Among 16 crystals of space group R-3, the aim is to find one with a density of 2.70 g/cm³, within 0.20 g/cm³, by calculating the density with r2SCAN in VASP for one candidate after another.

For every candidate the mean atomic mass is already known, as listed below.

<table>
<tr><th>candidate</th><th>mean atomic mass (u)</th></tr>
<tr><td>Te</td><td>127.60</td></tr>
<tr><td>Li6MoO6</td><td>17.97</td></tr>
<tr><td>LiNbO3</td><td>29.57</td></tr>
<tr><td>TaW6</td><td>183.43</td></tr>
<tr><td>Li2MgC2O6</td><td>14.38</td></tr>
<tr><td>CsAuC2N2</td><td>63.65</td></tr>
<tr><td>AgPO3</td><td>37.37</td></tr>
<tr><td>AlInSe3</td><td>75.74</td></tr>
<tr><td>La2MgWO6</td><td>58.20</td></tr>
<tr><td>YScB2S6</td><td>34.78</td></tr>
<tr><td>CaMnC2O6</td><td>21.50</td></tr>
<tr><td>BiSbO3</td><td>75.75</td></tr>
<tr><td>Y3AlO6</td><td>38.97</td></tr>
<tr><td>LiLa2FeO6</td><td>43.66</td></tr>
<tr><td>SiSn3O8</td><td>42.68</td></tr>
<tr><td>La2AlInO6</td><td>51.56</td></tr>
</table>

Since earlier results for crystals of space group R-3 show a higher mean atomic mass mostly going with a higher density, the candidates are chosen accordingly. Calculated first, LiLa2FeO6 gives 6.46 g/cm³. With the result above the target, Li2MgC2O6 is chosen for its lower mean atomic mass of 14.38 u. It gives 2.65 g/cm³. Since this is within the tolerance of the target value, this crystal is the one that was looked for, found after two runs.